Search over biaxial strain in the (0001) plane for a target mean nearest-neighbour distance in AlGaSeS (P3m1)

The objective was a mean nearest-neighbour distance of 2.38 Å (tolerance 0.01 Å) for AlGaSeS (P3m1), adjusted through the biaxial strain in the (0001) plane. Runs were done in VASP 6.6.1 with PBE+D3(BJ). The available runs covered -1.2, 0, +1.2 and +2.4 %, and nothing in between or beyond.

Run one was done at +1.2 % and gave 2.41 Å. The last result was too high. The next setting, 0 %, was chosen on the side indicated by the fact that stretching a crystal usually moves its atoms apart. It gave 2.40 Å.

The step had not gone far enough. Going on to −1.2 % gave 2.38 Å. This satisfied the target value, 2.38 Å, within the tolerance. The search was stopped after three runs.